# Screening bismuth-doped crystals for a given substitution energy

The aim is to find, among 15 bismuth-doped crystals, one whose substitution energy equals 5.75 eV within 0.20 eV. Candidates are calculated one at a time with PET-MAD-S 1.6, using UPET. The following table lists the distance to the site's neighbours of the candidates, taken from earlier calculations.

| candidate | crystal structure | defect | mean distance to neighbours (Å) |
|---|---|---|---|
| MgZn3O4 | P3m1 | Bi-doped, cell of 32 atoms | 2.222 |
| NbW2CN2 | P-6m2 | Bi-doped, −2.4% biaxial strain in the (0001) plane, cell of 24 atoms | 2.370 |
| Si2GeN4 | Imma | Bi-doped, cell of 28 atoms | 2.127 |
| BeGeAs2 | R3m | Bi-doped, cell of 28 atoms | 2.727 |
| In3Au2Sn | R3m | Bi-doped, cell of 24 atoms | 2.958 |
| InCuSe2 | I-42d | Bi-doped, cell of 32 atoms | 2.821 |
| SiGeSn | P3m1 | Bi-doped, cell of 24 atoms | 2.806 |
| Li3Ag3Sn2 | Pmm2 | Bi-doped, cell of 32 atoms | 3.015 |
| Si4GeC5 | P3m1 | Bi-doped, cell of 40 atoms | 2.145 |
| SrSi2 | P4_332 | Bi-doped, cell of 24 atoms | 2.766 |
| AuPdSn8 | C222 | Bi-doped, cell of 30 atoms | 3.053 |
| CdTe | C2 | Bi-doped, −1.5% biaxial strain in the (10-10) plane, cell of 24 atoms | 3.084 |
| PdPtSiGe | P2_1/m | Bi-doped, cell of 32 atoms | 2.861 |
| Pb3TeSeS | P3m1 | Bi-doped, cell of 24 atoms | 3.191 |
| Sn2Pb3Se3S2 | Cm | Bi-doped, cell of 30 atoms | 2.920 |

Among bismuth-doped crystals, a larger distance to the site's neighbours mostly goes with a lower substitution energy, according to earlier results. The search uses this trend.

1. We start with Bi-doped SrSi2, which gives 0.67 eV.
2. This is below the target, so a crystal with a smaller distance to the site's neighbours is next: Bi-doped Si2GeN4, with 2.127 Å. It gives 5.87 eV.

This matches the target of 5.75 eV, so the search ends with this crystal.